# Matching a target elastic constant C12 within crystals that contain zinc

Which of 11 crystals that contain zinc reaches an elastic constant C12 of 107.98 GPa within 2.00 GPa? We answer this by calculating each candidate in turn with rigid-ion Morse in LAMMPS.

Previous calculations supply the mean nearest-neighbour distance for each candidate, listed here.

```
candidate       structure  mean nearest-neighbour distance (Å)
ZnSnO3                R32                                2.021
Zn5CoO6              P3m1                                1.964
Mg4Zn3O7             R-3m                                2.100
MgZn3Si2Sn2O12         R3                                1.893
TiZn2SiO6          P4/mmm                                1.970
ZnO              wurtzite                                1.962
MgZn4O5             I-4m2                                1.966
Mg2Zn5O7              R3m                                1.965
Ca2ZnO3             P-3m1                                2.269
ZnSiO3                R32                                1.853
Mg4ZnO5            I4/mmm                                2.102
```

The choice follows a trend in earlier results for crystals that contain zinc: a larger mean nearest-neighbour distance usually comes with a lower elastic constant C12.

ZnO comes first and gives 140.08 GPa. Too high. The next candidate, Mg4Zn3O7, has a larger mean nearest-neighbour distance (2.100 Å) and yields 108.13 GPa. The search therefore ends with this crystal after two runs.